The strain along [0001] under uniaxial stress is sought at which Mg2ZnO3 (P-3m1) has a maximum zone-centre phonon frequency without LO shift of 620.58 cm⁻¹, within 0.40 cm⁻¹, using calculations with PBEsol in VASP. No settings other than -3, -2, -1 and 0 % were accessible to the calculations.

At −1 %, the first run yields 618.10 cm⁻¹. With the value too low and only one run so far, a second run at −3 % is needed. It yields 622.86 cm⁻¹. Drawn through the last two runs, a straight line meets the target at about −2.0 %. The next run is at −2 %, the nearest setting, and gives 620.59 cm⁻¹. With this value inside the tolerance, no further runs are needed.